We ask which of 9 crystals of space group R-3m has a c-axis lattice thermal conductivity at 300 K of 4.08 W/(m K), within 0.50 W/(m K). We compute the c-axis lattice thermal conductivity at 300 K for one candidate at a time with PET-OMat-S in UPET. The table gives the Debye temperature of the candidates, taken from earlier calculations.

\begin{tabular}{lr}
\hline
candidate & elastic Debye temperature (K) \\
\hline
MgSnN2 & 613 \\
Y2ScAlN4 & 624 \\
Y2ScInN4 & 554 \\
Mg2ZnCdO4 & 536 \\
NaInS2 & 314 \\
LiScS2 & 452 \\
MgGeN2 & 789 \\
GaAlN2 & 823 \\
Ba2PI & 165 \\
\hline
\end{tabular}

Earlier results for crystals of space group R-3m show that a higher Debye temperature mostly goes with a higher c-axis lattice thermal conductivity at 300 K. This trend guides the choice of candidates.

The first candidate is Y2ScInN4. Its c-axis lattice thermal conductivity at 300 K comes out as 5.26 W/(m K). The value lies above the target, so we move to a lower Debye temperature. LiScS2 has 452 K and gives 1.89 W/(m K). A straight line through the last two results puts the target at a Debye temperature of about 518 K. Among the remaining candidates, Mg2ZnCdO4 comes nearest, at 536 K. It gives 3.95 W/(m K). The target, 4.08 W/(m K), is thus met by this crystal. In total the search took three runs.